## Effective electron mass among crystals of three elements

Out of 15 crystals of three elements, which one has an effective electron mass of 0.121 mₑ (within 0.020 mₑ)? To find out, we calculated the effective electron mass for the candidates one after the other, using r2SCAN in GPAW. We did not relax the structures in this step. They had already been relaxed with PBEsol. We start from the band gaps of the candidates, which were calculated before:

<table>
<tr><th>candidate</th><th>band gap (eV)</th></tr>
<tr><td>AlIn3P4 (R3m)</td><td>1.5</td></tr>
<tr><td>ScIn2N3 (P3m1)</td><td>1.0</td></tr>
<tr><td>NaGaSe2 (I-42d)</td><td>2.4</td></tr>
<tr><td>Ga2InP3 (Cm)</td><td>1.5</td></tr>
<tr><td>LuGa3O6 (Cm)</td><td>2.9</td></tr>
<tr><td>AlInS3 (P6_3/mmc)</td><td>1.8</td></tr>
<tr><td>InBN2 (I-42d)</td><td>2.2</td></tr>
<tr><td>LiGaTe2 (I-42d)</td><td>2.0</td></tr>
<tr><td>AlBP2 (R3m)</td><td>0.7</td></tr>
<tr><td>RbZnF3 (cubic perovskite)</td><td>4.6</td></tr>
<tr><td>CdCS3 (R-3c)</td><td>0.9</td></tr>
<tr><td>NaLi2F3 (P2/m)</td><td>8.6</td></tr>
<tr><td>BaNaAs (P-6m2)</td><td>0.5</td></tr>
<tr><td>Al4As3P (Amm2)</td><td>1.7</td></tr>
<tr><td>GaBO3 (R-3c)</td><td>4.9</td></tr>
</table>

Earlier results for crystals of three elements show that those with a larger band gap mostly have a larger effective electron mass. We used this to guide which candidate to try.

1. First we calculated LiGaTe2: 0.503 mₑ.
2. This is too high, so next we tried a crystal with a smaller band gap: AlBP2, whose band gap is 0.7 eV. It gives 0.324 mₑ.
3. This is higher than we want, so we went to BaNaAs, whose band gap of 0.5 eV is smaller. We get 0.111 mₑ.

Since this is within the tolerance of the target, we can stop here.